Target bulk modulus in crystals of space group P4/mmm: candidate search

Among 12 crystals of space group P4/mmm, one with a bulk modulus of 108 GPa ± 5 GPa is sought. Each candidate is calculated in turn, using PBE in SIESTA. For each candidate, the volume per atom is already available from earlier calculations. Values are listed below.

| candidate | volume per atom (Å³) |
|---|---|
| SrLi4Se2Br2 | 26.37 |
| MoSeO2 | 18.36 |
| Sc2BiBrO4 | 18.79 |
| AgPt | 16.64 |
| Li2MgHg | 18.26 |
| SrLi4Te2Br2 | 30.43 |
| LiHgO | 13.57 |
| ZnHgS2 | 19.66 |
| CuPbO2 | 14.18 |
| Sc2AlRu | 17.84 |
| SrLi4S2Br2 | 24.16 |
| ZnAgPt2 | 15.64 |

Guide for the choice: in earlier results on crystals of space group P4/mmm, those with a larger volume per atom mostly had a lower bulk modulus.

1. The search begins with ZnHgS2, which gives 75 GPa.
2. The value is too low. AgPt, with a smaller volume per atom of 16.64 Å³, comes next and gives 146 GPa.
3. The last two results, joined by a straight line, place the target near a volume per atom of 18.26 Å³. Li2MgHg, with 18.26 Å³, is closest of those left. Result: 37 GPa.
4. Linear estimate: target at volume per atom ≈ 17.20 Å³. The closest remaining candidate, Sc2AlRu at 17.84 Å³, gives 110 GPa.

This crystal satisfies the search for 108 GPa. Total: four runs.